Adjusting the biaxial strain in the (001) plane to set the density of SnSiO4 (I4_1md)

We want to find the biaxial strain in the (001) plane at which SnSiO4 (I4_1md) has a density of 5.622 g/cm³, give or take 0.010 g/cm³. The runs use rigid-ion Morse in LAMMPS 22 Jul 2025. Keep in mind that calculations can be run only at -1.2, 0, +1.2 and +2.4 %, so the answer has to be one of these settings.

We start at 0 % and obtain 5.715 g/cm³. The result so far is too high, and stretching a crystal usually lowers its density. On that basis the search continues with +2.4 %, which returns 5.515 g/cm³.

From the last two runs, a linear estimate gives about +1.1 %. At +1.2 %, the nearest available setting, the result is 5.617 g/cm³. This is within the tolerance, so the search ends here.